## Finding the biaxial strain in the (110) plane that gives Mo5Si3 (I4/mcm) its wanted volume per atom

Which biaxial strain in the (110) plane gives Mo5Si3 (I4/mcm) a volume per atom of 14.99 Å³, within 0.04 Å³, is the question here, and calculations with PET-OMat-S in UPET settle it. Runs are available at 0, +1.5, +3 and +4.5 % and at no other settings.

We begin at 0 % and obtain 14.40 Å³.

The search now has a value that is too low. Because stretching a crystal usually gives it more volume, it turns to +1.5 %, and this run produces 14.69 Å³.

The linear estimate from the last two runs points to about +3.1 %. We run the nearest available setting, +3 %, and obtain 14.98 Å³.

The value now falls within the tolerance, which ends the search after three runs.